Target: a Young's modulus of 110.54 GPa, tolerance 5.00 GPa, among 14 crystals that contain copper. The calculations use MACE-MPA-0+D3(BJ) in MACE 0.3.16 and treat one candidate at a time. Each candidate already has a calculated volume per atom. The values are these:

| candidate | structure | volume per atom (Å³) |
|---|---|---|
| CuInS2 | R-3m | 22.42 |
| LiCu7O4 | P2/m | 12.66 |
| LaAlCu2O4 | C2/m | 13.60 |
| ScAlCu2O4 | C2/m | 11.40 |
| VCu3SeS3 | R3m | 19.28 |
| Al2GaInCu4O8 | P2/m | 11.33 |
| ScGaCu2O4 | P-3m1 | 12.09 |
| Ti2AlCuO6 | R3 | 9.90 |
| ScIn3Cu4O8 | C2/m | 13.72 |
| AlGaCu2O4 | Pnnm | 10.62 |
| In2CuAuO4 | C2/m | 14.59 |
| ScInCu2O4 | P-31m | 13.46 |
| Cu2HgSiSe4 | I-4 | 22.49 |
| KTiCuN2 | P-4m2 | 15.64 |

Earlier results on crystals that contain copper guide the selection. Where the volume per atom is larger, the Young's modulus is mostly lower.

The search begins with ScAlCu2O4, whose Young's modulus is 156.33 GPa. That is too high, so the next candidate has a larger volume per atom: In2CuAuO4, at 14.59 Å³. It gives 90.41 GPa. The last two results, joined by a straight line, call for a volume per atom near 13.62 Å³. Among the candidates left, LaAlCu2O4 at 13.60 Å³ comes nearest and gives 97.45 GPa. A straight line through the last two results puts the target at a volume per atom of about 11.76 Å³. Of the remaining candidates, ScGaCu2O4 comes closest (12.09 Å³) and gives 113.98 GPa. This is the crystal sought. The search takes four runs in all.